Among 14 crystals of four elements, we want the one that reaches a cohesive energy of 3.9 eV/atom, within 0.1 eV/atom. We compute the cohesive energy with Hartree-Fock in VASP, one crystal after another. The structures we start from come out of an earlier relaxation with r2SCAN, not with the method used here. For each candidate, the mean atomic mass is already known. Here it is:

| candidate | mean atomic mass (u) |
|---|---|
| SrBiAsO6 (P312) | 52 |
| Sr2SiGeO6 (Fm-3m) | 37 |
| BeAl2SiAs4 (I-42m) | 49 |
| AlPSe2S2 (C2) | 47 |
| CaBiAsO6 (P312) | 47 |
| BeAl2SiP4 (I-42m) | 27 |
| Ba2SiGeN4 (I-4) | 54 |
| ZnAlPSe (R3m) | 51 |
| AlInAsP (P3m1) | 62 |
| AgCSN (R3m) | 41 |
| BeAl2SiN4 (I-42m) | 18 |
| ZnAlSbSe (R3m) | 73 |
| InPSe2S2 (C2) | 61 |
| Cs2Ca2SbAs (P4mm) | 90 |

If we look at earlier results for crystals of four elements, a higher mean atomic mass mostly comes with a lower cohesive energy. We choose the next candidate with that in mind.

Our first calculation, for SrBiAsO6, gives a cohesive energy of 1.9 eV/atom. The result is below the target, so we go for a lower mean atomic mass. With BeAl2SiN4, at 18 u, we get 3.9 eV/atom. This crystal fits 3.9 eV/atom, and the search ends here after two runs.